## Search over share of Cd replaced by Mg for the density of CdF2 (fluorite)

At which share of Cd replaced by Mg does CdF2 (fluorite) have a density of 6.3 g/cm³? Tolerance 0.1 g/cm³. Runs use PBEsol in CP2K. The available settings are 0, 25, 50, 75 and 100 %. Nothing in between can be run.

First run at 25 %: 5.7 g/cm³. Too low. Probe at 50 % to find the direction. It gives 5.0 g/cm³. From a straight line through the last two results: about 4 %. Nearest setting, 0 %, gives 6.3 g/cm³. Target met. 0 % gives 6.3 g/cm³. Total: three runs.